At which biaxial strain in the (0001) plane does the mean nearest-neighbour distance of In2SbP (R-3m) come to 2.8748 Å, within 0.0010 Å? This was determined from PET-OMat-S calculations in UPET. Within this study, runs can be made at 0, +1, +2 and +3 % and at no other setting.

Starting from 0 %, we obtain 2.8551 Å.

At this stage the result was too low. It is known that stretching a crystal usually moves its atoms apart, so +2 % was chosen next, giving 2.8652 Å.

Because the previous step did not go far enough, the next run was at +3 %. It gives 2.8752 Å.

This lies within the tolerance, and the search for 2.8748 Å ended after three runs.